The task is to find, among 10 crystals of space group Cm, one with a band gap of 3.4 eV within 0.1 eV. Candidates are calculated one by one with HSE06 in VASP 6.6.1. The volume per atom of each candidate is known from earlier calculations and is listed below.

| candidate | volume per atom (Å³) |
|---|---|
| Mg5TeSeS3 | 19.8 |
| Ag2HgSiTe2SeO | 27.4 |
| Ga4Te2Se3S | 28.7 |
| GaBiO3 | 13.2 |
| ZnIn2SeS3 | 25.1 |
| Cu2HgSnSe3S | 24.0 |
| MgZn2Al3Sb3Te3 | 29.9 |
| Na2CdSnSe3S | 29.7 |
| Ta3NbO10 | 13.7 |
| Ge2Bi2Se5 | 28.0 |

Among crystals of space group Cm, a larger volume per atom has mostly gone with a smaller band gap in earlier results, and the search uses this as a guide.

The search starts with Ga4Te2Se3S, which gives 2.6 eV. Too low, so the search moves to a smaller volume per atom. The choice is Cu2HgSnSe3S, with 24.0 Å³, which gives 0.5 eV. The rule of thumb fails for Cu2HgSnSe3S, whose result moved away from the target. The volume per atom does not settle the matter alone. To raise the result, a crystal with a smaller volume per atom is taken: GaBiO3 (13.2 Å³). Its result is 3.4 eV. This is the crystal that was looked for, and the search stops here.